# The strain along [100] under uniaxial stress needed for a given maximum atomic spin moment of CoNiSn2 (Pmm2)

This section finds the strain along [100] under uniaxial stress at which the maximum atomic spin moment of CoNiSn2 (Pmm2) comes to 0.411 μB, within 0.006 μB, using calculations with PBE in VASP. Calculations are available only at -1.2, 0, +1.2 and +2.4 %.

The search begins at 0 %, which gives 0.497 μB. As the value exceeds the target and the direction is not yet known, the next run is at +2.4 %. It gives 0.412 μB. That is within the tolerance: +2.4 % gives 0.412 μB. In all, two runs were needed.